Using GPAW 26.7.0 at the HSE06@PBE level, we calculate the ionisation energy of 12 films that contain boron one at a time until a value of 9.01 eV, within 0.20 eV, is found. Prior to these calculations, all structures were relaxed using PBEsol. The table below gives the band gap of each candidate, taken from previous calculations.

```
candidate       crystal structure   film  band gap (eV)
AlBN2(11-20)                  R3m  7.1 Å          3.363
Al2B3N5(100)                   C2  6.3 Å          4.700
BAsO4(100)                    I-4  9.0 Å          5.000
AlBPN(11-20)                  R3m  6.3 Å          2.262
Ba2CaB2O6(100)               C2/m  4.2 Å          3.731
Al2BAs3(11-20)               P3m1  7.6 Å          1.468
BAs(110)              zinc blende  6.7 Å          1.193
NbBO4(110)               I4_1/amd  8.8 Å          4.779
B2SbAs(11-20)                 R3m  8.9 Å          0.950
AlB3PN3(010)                   Cm  4.2 Å          1.537
Al2B3P5(010)                   Cm  3.4 Å          2.333
Al2BP3(100)                 I-4m2  7.2 Å          1.020
```

Earlier results for films that contain boron indicate that those with a larger band gap mostly also have a higher ionisation energy, and this trend guides the choice of candidates. AlB3PN3(010) is calculated first and gives 5.87 eV. As this falls short of the target, a crystal with a larger band gap is chosen next: Al2B3N5(100), with 4.700 eV, which gives 6.62 eV. Since the result lies below the target, the next candidate should have a larger band gap. The choice is BAsO4(100) (5.000 eV), giving 9.80 eV. Joining the two most recent results with a straight line indicates a band gap of roughly 4.925 eV. NbBO4(110), at 4.779 eV, is the closest remaining choice and returns 9.11 eV. This crystal thus satisfies the target, and the search ends after four runs in total.